The surface energy of films with (10-10) faces and the choice of a suitable crystal

From 12 films with (10-10) faces, a crystal is to be identified whose surface energy is 1.7 J/m², within 0.1 J/m². The surface energy is obtained one candidate at a time from PBEsol calculations in VASP.

The values of mean nearest-neighbour distance from earlier calculations are collected in the following table.

<table>
<tr><th>candidate</th><th>crystal structure</th><th>film</th><th>mean nearest-neighbour distance (Å)</th></tr>
<tr><td>AuPt(10-10)</td><td>R-3m</td><td>5.7 Å</td><td>2.702</td></tr>
<tr><td>HfTiN2(10-10)</td><td>P-3m1</td><td>10.5 Å</td><td>2.131</td></tr>
<tr><td>BaMg2(10-10)</td><td>P6_3/mmc</td><td>5.7 Å</td><td>3.264</td></tr>
<tr><td>Ta2C(10-10)</td><td>CdI2 type</td><td>5.4 Å</td><td>2.112</td></tr>
<tr><td>Ti2NCl(10-10)</td><td>P-3m1</td><td>5.3 Å</td><td>2.212</td></tr>
<tr><td>CoNi(10-10)</td><td>R-3m</td><td>5.6 Å</td><td>2.383</td></tr>
<tr><td>ZrTi2N3(10-10)</td><td>P-3m1</td><td>5.3 Å</td><td>1.945</td></tr>
<tr><td>TiNbN2(10-10)</td><td>P-3m1</td><td>10.1 Å</td><td>2.095</td></tr>
<tr><td>MgZnSe2(10-10)</td><td>P6_3mc</td><td>3.5 Å</td><td>2.396</td></tr>
<tr><td>NiCu(10-10)</td><td>R-3m</td><td>4.3 Å</td><td>2.367</td></tr>
<tr><td>GaP(10-10)</td><td>wurtzite</td><td>16.6 Å</td><td>2.327</td></tr>
<tr><td>HfTiC2(10-10)</td><td>R-3m</td><td>3.6 Å</td><td>2.087</td></tr>
</table>

The choice is guided by earlier results for films with (10-10) faces: where the mean nearest-neighbour distance is larger, the surface energy mostly takes a smaller value.

The search begins with BaMg2(10-10). Its surface energy is calculated to be 0.5 J/m². The result lies below the target. The next choice is therefore AuPt(10-10), whose mean nearest-neighbour distance of 2.702 Å is smaller. Its result is 1.7 J/m². This lies within the tolerance, and the crystal is accordingly the one sought.